For WMo3Te2Se6 (Pm), the share of Se replaced by S is to be found at which the maximum zone-centre vibration frequency equals 335 cm⁻¹ to within 6 cm⁻¹. The question is answered by calculations with SevenNet-l3i5+D3(BJ), using SevenNet 0.13.0. No settings other than 0, 33.3, 83.3 and 100 % were considered in the calculations.

The first run, at 33.3 %, gives 388 cm⁻¹. The result lies above the target. To find the direction, a second run is performed at 100 %, which yields 457 cm⁻¹.

As the last step led away from the target, 0 % is tried instead, on the other side, giving 335 cm⁻¹. This value lies within the tolerance, so the search was concluded after three runs.

The following table lists every run described above, in the order of execution.

```json
[
  {"share replaced (%)": 33.3, "max. vibration at Γ (cm⁻¹)": 388},
  {"share replaced (%)": 100, "max. vibration at Γ (cm⁻¹)": 457},
  {"share replaced (%)": 0, "max. vibration at Γ (cm⁻¹)": 335}
]
```